Candidates from 11 crystals of space group R-3 that contain oxygen are calculated one by one with PET-OMAD-S in UPET until one has a volume per atom of 15.587 Å³ within 0.200 Å³.

The table gives the known mean atomic mass of each candidate.

```
candidate,mean atomic mass (u)
ZnSnO3,46.4
Na2MoSiO6,26.6
ZrCu2WO6,49.8
ZnSiO3,28.3
Li8ZrO6,16.2
La2ZnNiO6,49.8
NaNbO3,32.8
Ba2TaBiO6,76.1
Li2TaAsO6,36.6
ZnGeO3,37.2
NaLiN2O6,15.4
```

Previous results for crystals of space group R-3 that contain oxygen link a higher mean atomic mass mostly to a larger volume per atom, and the choice is based on this.

The first candidate, NaNbO3, gives 12.893 Å³.

This is too low, so a crystal with a higher mean atomic mass follows: ZrCu2WO6 (49.8 u), which gives 11.105 Å³.

ZrCu2WO6 moved away from the target despite the rule of thumb, showing that the mean atomic mass does not decide alone. The search continues. Since the result is too low, we turn to a higher mean atomic mass and take Ba2TaBiO6 (76.1 u). It gives 15.571 Å³.

This is the crystal sought, and the search ends.